# Finding the biaxial strain in the (001) plane that gives HfO2 (P4_2/nmc) the wanted band gap

In this exercise, the biaxial strain in the (001) plane is varied until the band gap of HfO2 (P4_2/nmc) lies within 0.020 eV of 5.783 eV. The band gap is calculated with G0W0@PBE in VASP. Before these calculations, the structures had been relaxed with another method, PBE. Runs can only be set up at the following settings: -2, -1, 0, +1 and +2 %.

The search begins at 0 %, which gives 6.125 eV. This is too high, and a single run does not show which way to go, so a second run is made at -1 %. It gives 6.152 eV.

Wrong direction. On the other side, at +1 %, the result is 5.966 eV. Next, a linear estimate from the last two runs gives about +3.0 %, so the run is made at +2 %. It gives 5.779 eV. With this, the result is within the tolerance and we stop after four runs.